At which strain along [010] under uniaxial stress does Y2TaNbO8 (C2) have a minimum direct gap of 3.943 eV, within 0.004 eV? The calculations below, done with PBE in GPAW 26.7.0, answer this. We can only run the calculations at -3, -1.5, 0, +1.5 and +3 %.

I started at 0 %, which gives 3.970 eV.

Too high. One point does not tell which way to move, so the next run is at +1.5 % and gives 3.982 eV.

From a straight line through the last two points, the target falls at about −3.4 %. At −3 %, the nearest setting, the result is 3.895 eV.

The target lies between the results at −3 % and 0 %, so the next run is at −1.5 %, between them. It gives 3.945 eV.

This lies within the tolerance of the target, which ends the search.